We want a density of 8.566 g/cm³ for Pt2NCl (P4_2), within 0.009 g/cm³. The setting to change is the biaxial strain in the (001) plane. All runs are PBE calculations in CP2K. Only a fixed set of settings can be used. These are 0, +0.5, +1 and +1.5 %.

At 0 %, the first run gives 8.746 g/cm³. So far the result is too high. Because stretching a crystal usually lowers its density, the next setting is +0.5 %. It gives 8.684 g/cm³.

Fit a straight line to the last two points. It predicts the target at about +1.45 %. So we try +1.5 %, which gives 8.564 g/cm³. That is within the tolerance, so the search stops here.